The question is at which biaxial strain in the (111) plane the mean nearest-neighbour distance of CoP3 (Im-3) reaches 2.2232 Å, within 0.0010 Å. It is answered by calculations with PBE in Quantum ESPRESSO. At settings other than -0.75, 0, +0.75 and +1.5 %, no runs could be done.

The search begins at +0.75 %, where the result is 2.2276 Å. The current result is too high, and stretching a crystal usually moves its atoms apart. This fixes the side on which the next setting is chosen. At -0.75 % the calculation gives 2.2105 Å. The runs at -0.75 % and +0.75 % lie on either side of the target, and 0 % is chosen between them. The calculation gives 2.2227 Å. The deviation from the target is now within the tolerance, and the search is concluded. Interpolating between the calculated points, exactly 2.2232 Å would be reached at about +0.077 %.